The task is to pick from 16 crystals of space group Imm2 one whose minimum direct gap is 1.86 eV, to within 0.08 eV. I run r2SCAN calculations in VASP for one candidate after another. I did not relax the structures again, as this had been done beforehand with PBEsol.

The table lists the mean atomic mass, which I already have for all candidates.

```
candidate     mean atomic mass (u)
Mg3Zn4Se4S3                  53.32
HfSiGeSnO8                   43.83
BaSrTi2O6                    41.67
Ga3SbP2                      65.48
Ga3AsP2                      57.67
CsRbIn2BrCl5                 70.52
Sc2Ga3Sb5                    90.79
Zn3CdHgSe5                   90.40
MgHg2Te2S                   118.79
Al3SbAsP                     51.43
AlIn4AsP4                    68.51
AlGa2In2N5                   46.61
SiGe9                        68.18
Ga2In3AsP4                   68.27
Zn3Te2Se                     88.39
LuGaO3                       58.54
```

Among crystals of space group Imm2, a higher mean atomic mass has mostly gone with a smaller minimum direct gap in earlier results, and this guides my choice.

1. My first choice is LuGaO3, which gives 4.09 eV.
2. To bring the value down I need a higher mean atomic mass, so I calculate MgHg2Te2S (118.79 u) and find 0.30 eV.
3. Linear estimate: a mean atomic mass of about 93.99 u. Among the remaining crystals Sc2Ga3Sb5 is closest, with 90.79 u, and I find 0.98 eV.
4. Too low. I move to a lower mean atomic mass and choose CsRbIn2BrCl5 (70.52 u), which gives 1.93 eV.

The result is within the tolerance, so this is the crystal I wanted.